We look for the strain along [0001] under uniaxial stress that gives Cs2PtC2 (P-3m1) an effective electron mass of 0.38 mₑ, within 0.01 mₑ, using PBEsol calculations in VASP 6.6.1. The available runs cover 0, +1.5, +3 and +4.5 % and nothing in between.

We start at 0 % and obtain 0.31 mₑ.

With the first run at an extreme setting already falling short, the search can move in one direction only. It continues with +3 % and obtains 0.38 mₑ.

With the target reached within the tolerance, no further runs are needed. In total the search took two runs.